The lattice parameter b of Zr3Ge3N8 (C2) as a function of share of Ge replaced by Si

At which share of Ge replaced by Si does the lattice parameter b of Zr3Ge3N8 (C2) reach 7.400 Å, within 0.010 Å? I answer this question with calculations using PET-OMat-S+D3(BJ) in UPET 0.3.1. Calculations are available only at the following settings: 0, 33.3, 66.7 and 100 %.

A first calculation at 100 % yields 7.360 Å. I began at one end of the range of settings, and the result there was too low. All remaining candidates lie on the opposite side, so the second run uses 66.7 %. It gives 7.406 Å. This meets the target of 7.400 Å within the tolerance, which concludes the search.